## Value of the strain along a shortest lattice vector under uniaxial stress for a chosen band gap in InSe (single layer)

Calculations with rSCAN in VASP are used to find the strain along a shortest lattice vector under uniaxial stress that brings the band gap of InSe (single layer) to 1.75 eV, within 0.02 eV. The geometries used here had been relaxed with PBEsol. Calculations are available only at the following settings: 0, +1, +2 and +4 %.

Starting at 0 %, the value comes out as 2.08 eV.

Because the first setting lay at the limit of the range and the value came out too high, only one side is left to search. The run at +2 % gives 1.91 eV.

By a linear estimate, the target lies at about +3.9 %. The next run uses the nearest available setting, +4 %, and gives 1.74 eV.

At +4 %, the result of 1.74 eV meets the target. In all, three runs were made.